We want the volume per atom of Ba2HfGeO6 (P4/mmm) to come to 13.60 Å³, within 0.01 Å³, by changing the strain along [100] under uniaxial stress. Calculations with PET-OMat-S in UPET show when it does. Only the settings -2, -1, 0, +1 and +2 % are available for runs.

The search begins at 0 %, which gives 13.74 Å³. The current value is too high. Since stretching a crystal usually gives it more volume, we choose -1 %, and the result is 13.67 Å³. A straight line through the last two runs reaches the target at about -2.0 %. The nearest available setting is -2 %, which gives 13.60 Å³. This is within the tolerance, so the search stops here.

Here are all the runs from this text, in the order they were carried out.

| strain (%) | volume per atom (Å³) |
|---|---|
| 0 | 13.74 |
| -1 | 13.67 |
| -2 | 13.60 |